Screening crystals of three elements by effective electron mass

The search looks among 11 crystals of three elements for one with an effective electron mass of 0.42 mₑ ± 0.07 mₑ. Candidates are calculated one by one with LDA in VASP 6.6.1. Lattice parameters and atomic positions were fixed at the values from an r2SCAN relaxation.

The table below lists the band gap of every candidate, taken from earlier calculations.

```
candidate	structure	band gap (eV)
LiTaO3	R-3	4.39
ScGa5N6	P3m1	2.07
Sr3Si2P4	C2/c	0.88
MgCd7Se8	P3m1	0.50
HfWO5	I4mm	1.44
ThTi2O6	C2/m	2.91
BiBrO	Pnma	2.59
Hf3Si3N8	R3	2.63
InAlN2	Cm	1.23
Pb2SeS	P3m1	1.12
AlIn4P5	R3m	0.72
```

The search draws on a trend seen earlier for crystals of three elements: a larger band gap mostly comes with a larger effective electron mass.

For InAlN2, the first candidate, the effective electron mass comes out at 0.17 mₑ.

That is too low, so a crystal with a larger band gap comes next: HfWO5, with a band gap of 1.44 eV. It gives 0.43 mₑ.

This crystal meets the target of 0.42 mₑ, and the search stops here.